Aim: a crystal among 11 crystals of space group P-62m with a density of 2.46 g/cm³, within 0.10 g/cm³. Method: rev-vdW-DF2 in VASP, one candidate at a time. Known beforehand is the mean atomic mass of each candidate, as listed here:

| candidate | mean atomic mass (u) |
|---|---|
| B6SbN5 | 21.39 |
| ScB5N6 | 15.25 |
| Ga5BN6 | 36.96 |
| Nb2WMo3Se6S6 | 73.54 |
| AlBP2 | 24.93 |
| ScBN2 | 20.95 |
| AlB5N6 | 13.76 |
| GaBN2 | 27.14 |
| BSbN2 | 40.15 |
| B6AsN5 | 17.48 |
| GaB5N6 | 17.32 |

Earlier results for crystals of space group P-62m show that those with a higher mean atomic mass mostly have a higher density. I use this to guide the choice of the next candidate.

1. My first calculation is for GaB5N6. It gives 2.98 g/cm³.
2. The last value is too high. I continue with AlB5N6, whose mean atomic mass of 13.76 u is lower, and get 2.40 g/cm³.

This is the crystal sought. The search is complete.